The task is to find which of 10 crystals that contain tellurium has a density of 6.6 g/cm³, within 0.1 g/cm³. Single-candidate runs with LDA in CP2K are used. Candidates and their known mean atomic mass:

```
candidate,structure,mean atomic mass (u)
Cd4Te3Se,Pm,114
Mg2Ge2Te3Se,P4/mmm,82
Bi3SbTe6,R3m,151
Bi2Sb6Te6Se5S,Pm,117
Mg6CdTe5Se2,R3m,75
SnPb4Te4Se,R3m,154
GaGe2BiTe5,P3m1,118
Bi2Sb4Te3Se6,C2/m,117
Ge4SnTe5,Cm,105
Sb2Te3,R-3m,125
```

In earlier results for crystals that contain tellurium, mean atomic mass and density mostly rise together, with a higher mean atomic mass corresponding to a higher density. Candidates are chosen accordingly.

First, Mg6CdTe5Se2 is calculated, giving 4.0 g/cm³. Since the result falls short of the target, the search turns to Sb2Te3, whose mean atomic mass is higher, at 125 u. Its result is 6.6 g/cm³. This is within the tolerance of the target, so this crystal is the one sought.